For Si3Ge3N8 (Pm), the mean nearest-neighbour distance is to be brought to 1.7826 Å within 0.0020 Å by choosing the biaxial strain in the (010) plane. Runs use PET-OMat-S in UPET. No setting other than -2, -1, 0, +1 and +2 % can be run.

The first run, at 0 %, gives 1.7724 Å. +2 % is tried next because the value so far is too low and stretching a crystal usually moves its atoms apart. The result is 1.7903 Å. On a linear estimate the target lies at about +1.1 %. The nearest setting that can be used is +1 %. It gives 1.7814 Å. This lies close enough to the target of 1.7826 Å, and the search stops after three runs.